# Shear strain between [110] and [001] needed for a chosen minimum optical phonon frequency in NiSi2 (fluorite)

Target: a minimum optical phonon frequency of 299.3 cm⁻¹ for NiSi2 (fluorite), within 1.0 cm⁻¹. Setting: shear strain between [110] and [001]. Method: r2SCAN in VASP 6.6.1. The available settings are limited to 0, +2.25, +4.5 and +6.75 %.

Run one is at 0 % and comes out at 319.5 cm⁻¹. Run one used an extreme setting, and its value was too high. That leaves settings on one side only, and +2.25 % comes next, giving 309.1 cm⁻¹.

Drawing a straight line through the last two results puts the target near +4.4 %. We run the nearest available setting, +4.5 %, and get 299.4 cm⁻¹. That falls within tolerance, which finishes the search in three runs.